The question is which of 11 crystals of space group P4/nmm that contain phosphorus has a maximum zone-centre phonon frequency without LO shift of 374 cm⁻¹, within 5 cm⁻¹. To answer it, the maximum zone-centre phonon frequency without LO shift is calculated with PBEsol in the unnamed plane-wave code, one candidate after the other.

The table lists the volume per atom of each candidate, taken from earlier calculations.

```
candidate	volume per atom (Å³)
YAlPt2P	17.5
Lu2BiP	27.3
LiSnP	21.4
LaNiBP	16.0
ThNi2P2	14.7
MgSnP	22.3
KMgP	24.5
NaHgP	22.0
LaCrPO	16.9
LaMnPO	16.3
YInPt2P	19.1
```

The choice here is guided by earlier results for crystals of space group P4/nmm that contain phosphorus: a larger volume per atom mostly comes with a lower maximum zone-centre phonon frequency without LO shift. Calculating LaCrPO first gives a maximum zone-centre phonon frequency without LO shift of 453 cm⁻¹. Too high. A larger volume per atom should help, so YInPt2P (19.1 Å³) comes next and yields 349 cm⁻¹. A linear estimate from the last two results places the target near a volume per atom of 18.6 Å³. The closest remaining candidate is YAlPt2P (17.5 Å³), which yields 371 cm⁻¹. This is the crystal that was sought, and no further candidates need to be checked.